Biaxial strain in the (001) plane and the volume per atom of LaYTa2O8 (P2)

The task is to find the biaxial strain in the (001) plane at which the volume per atom of LaYTa2O8 (P2) reaches 13.806 Å³, within 0.020 Å³. SevenNet-l3i5 calculations in SevenNet provide the answer. The available runs cover 0, +0.8, +1.6 and +2.4 % and no settings in between.

The first run, at 0 %, gives 13.397 Å³.

The current result is too low, and stretching a crystal usually gives it more volume. The search therefore tries +1.6 % next and obtains 13.676 Å³.

A linear estimate from the last two results points to roughly +2.35 %, so the next run goes to +2.4 %, the closest available setting, and returns 13.817 Å³.

The result lies within the tolerance, which ends the search after three runs.